**Locating the thickness of a film with (110) faces at which SnS2 (I-42d) attains a target minimum direct gap**

This search seeks the thickness of a film with (110) faces for which SnS2 (I-42d) has a minimum direct gap of 2.515 eV, with a tolerance of 0.007 eV. Each run is an HSE06@PBE calculation performed in GPAW. The calculations were performed on structures that had been relaxed with PBE beforehand. Calculations are available only at the following settings: 8.7, 10.9, 13 and 15.2 Å.

The search begins at 10.9 Å, where the result is 2.552 eV.

The value is too high. Since one run alone does not indicate the direction, a further calculation is performed at 13 Å. It yields 2.514 eV.

This value satisfies the tolerance, and the search therefore ends.